Which of 14 crystals of space group Imm2 has a band gap of 0.875 eV, within 0.040 eV? Candidates are calculated one by one with LDA (VWN) in FLEUR. Geometries were taken from PBEsol relaxations done before these calculations.

Each candidate comes with a known mean atomic mass, as follows:

```
candidate   mean atomic mass (u)
YScInN3                     48.5
AlB2As3                     45.6
TaNbP2                      84.0
CoNiPt                     104.2
AlB2Sb3                     69.0
FeCoPd                      73.7
Al2GaAs2P                   50.8
YScGaN3                     40.9
TaNbSb2                    129.3
TaNbN2                      75.5
AlIn2AsP2                   65.6
Al2GaSb3                    81.5
YScAlN3                     33.8
CdSn2TeSe2                 105.9
```

Earlier results for crystals of space group Imm2 show that a higher mean atomic mass mostly goes with a smaller band gap. This guides the choice.

To begin, CoNiPt was calculated. It gives 0.000 eV.

Too low. A crystal with a lower mean atomic mass comes next: Al2GaAs2P, at 50.8 u. It gives 1.351 eV.

A straight line through the last two results puts the target at a mean atomic mass of about 69.6 u. Closest among those left is AlB2Sb3 (69.0 u), which gives 0.190 eV.

Joining the last two results by a straight line points to a mean atomic mass of roughly 58.3 u. AlIn2AsP2 lies nearest with 65.6 u and yields 0.856 eV.

With this result, the crystal sought is identified.